The question is which of 10 crystals that contain phosphorus has a band gap of 1.41 eV, within 0.06 eV. We calculate the band gap for one candidate at a time, with LDA in GPAW 26.7.0.

Before the search, the mean atomic mass of each candidate is available. The values are these:

| candidate | structure | mean atomic mass (u) |
|---|---|---|
| InBP2 | P-4m2 | 46.89 |
| NaSnP | P6_3mc | 57.56 |
| In2PN | P3m1 | 68.66 |
| BaCdPF | P4/nmm | 74.93 |
| In4Sb3P | P-43m | 106.94 |
| LiMgP | half-Heusler | 20.74 |
| Cu2Ag2PBr | P4mm | 75.62 |
| CaRu2P2 | I4/mmm | 60.83 |
| Al3SbP2 | P3m1 | 44.11 |
| Al3GaAs2P2 | Pm | 45.31 |

To guide the choice, we rely on a trend seen in earlier results for crystals that contain phosphorus: where the mean atomic mass is higher, the band gap is mostly smaller.

Run 1: In4Sb3P, which gives 0.00 eV. Too low. The next candidate should have a lower mean atomic mass, so we take InBP2, whose mean atomic mass is 46.89 u. Result: 0.00 eV. We are below the target and go to a lower mean atomic mass: the calculation for LiMgP, with a mean atomic mass of 20.74 u, yields 1.39 eV. Hence this crystal is the one we set out to find, and the search ends.